Search among crystals that contain indium for a target density of states near the Fermi level

Sought: one of 12 crystals that contain indium with a density of states near the Fermi level of 0.413 states/eV per atom, within 0.010 states/eV per atom. Candidates are calculated one at a time with PW91 in SIESTA. For each candidate, the mean nearest-neighbour distance from earlier calculations is:

```json
[
  {"candidate": "InCuPd2 (P-6m2)", "mean nearest-neighbour distance (Å)": 2.62},
  {"candidate": "In2SeN (R-3m)", "mean nearest-neighbour distance (Å)": 2.59},
  {"candidate": "InCu2 (P6_3/mmc)", "mean nearest-neighbour distance (Å)": 2.61},
  {"candidate": "LuGaIn2 (P4/mmm)", "mean nearest-neighbour distance (Å)": 3.15},
  {"candidate": "Sc4AlInIr2 (Pmmm)", "mean nearest-neighbour distance (Å)": 2.86},
  {"candidate": "In2TeN (R-3m)", "mean nearest-neighbour distance (Å)": 2.67},
  {"candidate": "Zr2InC (P6_3/mmc)", "mean nearest-neighbour distance (Å)": 2.53},
  {"candidate": "InAu (P4/mmm)", "mean nearest-neighbour distance (Å)": 3.05},
  {"candidate": "In2SN (R-3m)", "mean nearest-neighbour distance (Å)": 2.54},
  {"candidate": "InTlSeS (P4/mmm)", "mean nearest-neighbour distance (Å)": 2.95},
  {"candidate": "InH2F (P4/mmm)", "mean nearest-neighbour distance (Å)": 1.97},
  {"candidate": "Sr3In (Fm-3m)", "mean nearest-neighbour distance (Å)": 3.71}
]
```

Among crystals that contain indium, those with a larger mean nearest-neighbour distance have mostly had a higher density of states near the Fermi level in earlier results, and the search uses this.

1. Starting with InTlSeS gives a density of states near the Fermi level of 0.527 states/eV per atom.
2. This is too high, so the next candidate has a smaller mean nearest-neighbour distance: In2TeN, with 2.67 Å. It gives 0.407 states/eV per atom.

The result is within the tolerance. This crystal is the one sought, found after two runs.